### Locating a wanted electronic permittivity among crystals of space group P-3m1

We look for the crystal among 14 crystals of space group P-3m1 whose electronic permittivity is 3.071, within 0.070, and calculate the electronic permittivity of one candidate at a time with PBE in VASP 6.6.1.

For each candidate, earlier calculations already provide the minimum direct gap. The following table summarises these values.

| candidate | minimum direct gap (eV) |
|---|---|
| Li2ScAlO4 | 3.47 |
| CsNaI2 | 3.54 |
| ScAl2InO6 | 2.97 |
| CsLiI2 | 3.50 |
| K2NaCl3 | 4.95 |
| Sr2H3I | 2.69 |
| CsKI2 | 3.76 |
| LaYGa2O6 | 2.74 |
| AlGaCu2O4 | 1.94 |
| Cs2GaAgCl6 | 2.36 |
| CsCu3O2 | 1.47 |
| CsInI2 | 2.56 |
| KTlCl2 | 3.70 |
| Ag2PtF6 | 2.09 |

Earlier results for crystals of space group P-3m1 show that those with a larger minimum direct gap mostly have a lower electronic permittivity, and this guides the choice of the next candidate.

A calculation for CsCu3O2, the first candidate, yields 4.420. Too high, so we pick a crystal with a larger minimum direct gap. The choice is ScAl2InO6, at 2.97 eV, which gives 4.018. To bring the result down, the next candidate is CsKI2, whose minimum direct gap of 3.76 eV is larger. It gives 2.768. The last two results, joined by a straight line, reach the target at a minimum direct gap of about 3.57 eV. Next comes CsNaI2, the closest left at 3.54 eV, which gives 3.055. The result for CsNaI2, 3.055, meets the target, so the search stops after four runs.